Which of 9 crystals that contain nickel has a Young's modulus of 228 GPa, within 6 GPa? The Young's modulus is calculated with MACE-MPA-0 in MACE, one candidate at a time. The volume per atom of each candidate is known from earlier calculations:

| candidate | structure | volume per atom (Å³) |
|---|---|---|
| TiCdNiCu | P4mm | 15.07 |
| In2Ni3Ag | P-6m2 | 17.23 |
| NiRuSi2 | P2_1 | 12.17 |
| In2NiAg | P2/m | 20.42 |
| NiCu2Ru | R3m | 12.37 |
| Fe3Ni4Pt | I4/mmm | 12.00 |
| Fe2Ni2PdPt3 | Pmmm | 13.73 |
| NiRuSiGe | P4mm | 12.66 |
| In2Ni3Au | I4mm | 16.43 |

In previous results for crystals that contain nickel, the Young's modulus is mostly lower when the volume per atom is larger. That trend guides which candidate to try. Candidate 1 is Fe3Ni4Pt. The calculation gives 250 GPa. Since the value lies above the target, we take NiRuSiGe, whose volume per atom is larger at 12.66 Å³. Its result is 108 GPa. From the last two results, a straight line meets the target at a volume per atom of roughly 12.10 Å³. Among those left, NiRuSi2 is nearest with 12.17 Å³, and its result is 224 GPa. So this crystal meets the target 228 GPa, and no further candidates need to be checked.